Here the goal is a maximum zone-centre phonon frequency without LO shift of 491.4 cm⁻¹, to within 20.0 cm⁻¹, among 14 crystals of three elements. I did the calculations one by one with PET-OMAD-S in UPET 0.3.1.

The mean atomic mass is already known for every candidate, as listed below.

| candidate | mean atomic mass (u) |
|---|---|
| Zr2SiGe (P2_1/m) | 70.8 |
| HfInPd2 (Heusler) | 126.5 |
| Ga4BiSb3 (Amm2) | 106.6 |
| LiAuSn2 (P-3m1) | 110.3 |
| Hf2NbC3 (I4/mmm) | 81.0 |
| YTaO4 (P2/c) | 55.6 |
| SiGeSn2 (C2/m) | 84.5 |
| Li5AgTe3 (P-62m) | 58.4 |
| Li2AuP (Cmcm) | 60.5 |
| HfSnSe4 (I-4) | 102.2 |
| TiNb3N4 (Pm-3m) | 47.8 |
| Hf3Pb3N8 (Imm2) | 90.7 |
| Ti4CN3 (P4/mmm) | 30.7 |
| SrZn2As2 (P-3m1) | 73.6 |

For crystals of three elements, earlier results show that those with a higher mean atomic mass mostly have a lower maximum zone-centre phonon frequency without LO shift, so I used that to guide the choice. I began with LiAuSn2. Its maximum zone-centre phonon frequency without LO shift comes out at 385.1 cm⁻¹. To bring the value up, HfSnSe4 is chosen for its lower mean atomic mass (102.2 u). Result: 236.8 cm⁻¹. That result for HfSnSe4 goes against the trend, so the mean atomic mass alone doesn't decide it. I continued from this point. To bring the value up, SrZn2As2 is chosen for its lower mean atomic mass (73.6 u). Result: 196.0 cm⁻¹. That result for SrZn2As2 goes against the trend, so the mean atomic mass alone doesn't decide it. I continued from this point. To bring the value up, Ti4CN3 is chosen for its lower mean atomic mass (30.7 u). Result: 655.4 cm⁻¹. The straight line through the last two points hits the target around a mean atomic mass of 46.0 u. TiNb3N4 is closest among the rest, with 47.8 u, and gives 495.3 cm⁻¹. This crystal is the one I was searching for.